# Search over share of B replaced by Ga for a target density of states near the Fermi level in Ru2B3 (P6_3/mmc)

At which share of B replaced by Ga does the density of states near the Fermi level of Ru2B3 (P6_3/mmc) come to 0.213 states/eV per atom, within 0.001 states/eV per atom? We answer this with calculations using BEEF-vdW in VASP 6.6.1. We first relax all structures with r2SCAN and then run the calculations on them. Runs are possible only at 0, 2.38, 4.17 and 16.67 %, and the search therefore stays within this set.

We start at 4.17 % and obtain 0.229 states/eV per atom. We are above the target and do not yet know the direction, so we probe 16.67 %. The result is 0.305 states/eV per atom. The last two runs define a line that meets the target at roughly 1.5 %. We take the nearest setting, 2.38 %, and get 0.213 states/eV per atom. This is close enough to the target of 0.213 states/eV per atom, and the protocol ends after three runs.